At which biaxial strain in the (001) plane does ZnCd2Hg3Te3S3 (Cm) attain a mean nearest-neighbour distance of 2.5449 Å, to within 0.0008 Å? This was determined from r2SCAN calculations performed with the unnamed code. Calculations are available only at the following settings: -1, -0.5, 0, +0.5 and +1 %.

The first run, at 0 %, gives 2.5407 Å. It is known that stretching a crystal usually moves its atoms apart. As the value so far was too low, the search moved to +1 %, where the result was 2.5484 Å. From a linear estimate based on the last two runs, the target should be reached near +0.55 %. The run at +0.5 %, the nearest available setting, gives 2.5446 Å. The result is within the tolerance, so no further runs were required.